## Searching crystals of space group Cm for a given volume per atom

Among 8 crystals of space group Cm, one is wanted with a volume per atom of 26.584 Å³, give or take 0.600 Å³. The volume per atom comes from PBEsol calculations in VASP 6.6.1, run for one candidate at a time. The mean atomic mass of each candidate is already known and listed below.

```
candidate       mean atomic mass (u)
Si3Ge2Sn3C4                     52.8
Ge3SnS4                         58.1
Cd2Cu2SeS3                      65.9
YSc2AlGaN5                      34.6
Be6TeS5                         28.5
Al3GaSb3P                       68.4
ScInO3                          41.6
AlGa3In2Sb2As4                  84.1
```

The choice here is guided by earlier results for crystals of space group Cm, where a higher mean atomic mass has mostly come with a larger volume per atom. The search starts with Ge3SnS4, which gives 20.392 Å³. Too low. Moving to a higher mean atomic mass, the next choice is AlGa3In2Sb2As4 (84.1 u), which yields 26.416 Å³. That is close enough to 26.584 Å³, which makes this the crystal the search was after.